**Candidates among point defects in crystals that contain oxygen for a specified change in volume per atom**

I search 10 point defects in crystals that contain oxygen for a change in volume per atom of 1.03 % ± 0.10 %, calculating one candidate after another with r2SCAN in the unnamed plane-wave code.

Known distances to the site's neighbours from earlier calculations, one per candidate:

| candidate | crystal structure | defect | mean distance to neighbours (Å) |
|---|---|---|---|
| Zn2CdO3 | Cmc2_1 | Ni-doped, cell of 24 atoms | 1.974 |
| LiNbO2 | P6_3/mmc | F-doped, cell of 32 atoms | 2.216 |
| Pb3O4 | Pbam | Bi-doped, cell of 28 atoms | 2.262 |
| Ta2NiO6 | P4_2/mnm | Cu-doped, cell of 36 atoms | 2.096 |
| Zr2HfTiO8 | I-42m | H-doped, cell of 24 atoms | 1.901 |
| HfTiPb2O6 | I4mm | Sb-doped, cell of 40 atoms | 2.601 |
| MgAl2O4 | Cmcm | S-doped, cell of 70 atoms | 2.198 |
| Al3InO6 | R3 | Ga-doped, cell of 40 atoms | 1.993 |
| BaRuO3 | R-3m | Sb-doped, cell of 30 atoms | 1.997 |
| YNbO4 | C2/c | 3.12% N | 1.967 |

Within point defects in crystals that contain oxygen, earlier results link a larger distance to the site's neighbours to a larger change in volume per atom in most cases. I let this steer the search. My first run is for YNbO4 with 3.12% N. The change in volume per atom is 0.30 %. The result is below the target. Next is Cu-doped Ta2NiO6, whose distance to the site's neighbours is larger at 2.096 Å. It gives 0.27 %. Cu-doped Ta2NiO6 moved the result further from the target, so the distance to the site's neighbours alone is not a reliable guide. Since the value falls short, I move to a larger distance to the site's neighbours and choose F-doped LiNbO2 (2.216 Å). The result is 0.92 %. Fitting a straight line to the last two results gives a distance to the site's neighbours of about 2.236 Å. The nearest candidate left is Bi-doped Pb3O4, at 2.262 Å, which gives 0.99 %. This crystal meets the target, which ends the search after four runs.